**Biaxial strain in the (0001) plane as a control on the mean nearest-neighbour distance of HfSe2 (R-3m)**

Using HSE06+D3 in VASP, we look for the biaxial strain in the (0001) plane that brings the mean nearest-neighbour distance of HfSe2 (R-3m) to 2.6476 Å, allowing a tolerance of 0.0020 Å. Calculations are available only at the following settings: -3, -1.5, 0, +1.5 and +3 %.

A first calculation at 0 % gives a value of 2.6601 Å. The current value is too high, and the physics offers a clear guide here: stretching a crystal usually moves its atoms apart. Following this, the search turns to -3 %, where the value is 2.6364 Å. From a linear estimate based on the last two runs, the target should lie near -1.6 %. A run at the nearest available setting, -1.5 %, gives 2.6481 Å. That result is close enough to the target, so no further runs are needed. In total the search took three runs.